This experiment searches 8 crystals that contain tungsten for an effective electron mass of 0.71 mₑ, with a tolerance of 0.02 mₑ. The effective electron mass of each candidate is obtained separately with LDA in GPAW. Structural relaxation preceded these calculations and was done with PBE.

The candidates and their band gap, as obtained in earlier calculations, are set out below.

| candidate | band gap (eV) |
|---|---|
| CsScWMoO8 (P3m1) | 3.690 |
| Sr2MgWO6 (I4/m) | 2.872 |
| KLaMgWO6 (F-43m) | 2.480 |
| Li2WGeO6 (R-3) | 2.549 |
| InAgW2O8 (I-4) | 0.726 |
| WGeO5 (I4mm) | 1.556 |
| WSBr (F-43m) | 0.788 |
| WSiGeS6 (P2) | 0.302 |

Among crystals that contain tungsten, earlier calculations indicate that a larger band gap usually goes with a larger effective electron mass, and the search is guided accordingly. The calculation of CsScWMoO8, as first candidate, yields 1.22 mₑ. Above target. Next: WSBr, smaller band gap (0.788 eV). Result: 0.70 mₑ. This crystal meets the target of 0.71 mₑ, which concludes the search after two runs.